**Searching strontium-doped crystals for a given change in volume per atom**

The change in volume per atom is to be -1.289 %, within 0.200 %, for one of 11 strontium-doped crystals. Candidates are calculated singly with MACE-MPA-0, using MACE.

The following table lists the distance to the site's neighbours for each candidate, taken from earlier calculations.

| candidate | crystal structure | defect | mean distance to neighbours (Å) |
|---|---|---|---|
| Sc2AlInN4 | C2/m | Sr-doped, cell of 32 atoms | 2.4333 |
| LuTaO4 | C2/c | Sr-doped, cell of 24 atoms | 2.5044 |
| Ba2ZrO4 | I4/mmm | Sr-doped, cell of 35 atoms | 2.8564 |
| Na2PdC2 | P-3m1 | Sr-doped, −1.2% biaxial strain in the (0001) plane, cell of 30 atoms | 2.7043 |
| YScInN3 | P3m1 | Sr-doped, cell of 24 atoms | 2.4881 |
| BaSnO3 | cubic perovskite | Sr-doped, cell of 40 atoms | 2.9167 |
| Y3TaO7 | Cmcm | Sr-doped, cell of 44 atoms | 2.6363 |
| KBa2AsBr2 | P-6m2 | Sr-doped, cell of 24 atoms | 3.4213 |
| Th3Y | Cu3Au type | Sr-doped, cell of 32 atoms | 3.6532 |
| KPd2O3 | R-3m | Sr-doped, cell of 48 atoms | 2.6212 |
| EuB6 | Pm-3m | Sr-doped, cell of 28 atoms | 3.0658 |

Earlier results suggest that, for strontium-doped crystals, a larger distance to the site's neighbours usually comes with a smaller change in volume per atom, so we choose accordingly.

Candidate 1 is Sr-doped Y3TaO7, with a change in volume per atom of 1.607 %. Above target, so the next candidate has a larger distance to the site's neighbours. This is Sr-doped EuB6, at 3.0658 Å, giving 0.590 %. The result is too high, so a crystal with a larger distance to the site's neighbours comes next: Sr-doped KBa2AsBr2, with a distance to the site's neighbours of 3.4213 Å. It gives -1.372 %. Sr-doped KBa2AsBr2 meets the target with -1.372 %, after three runs.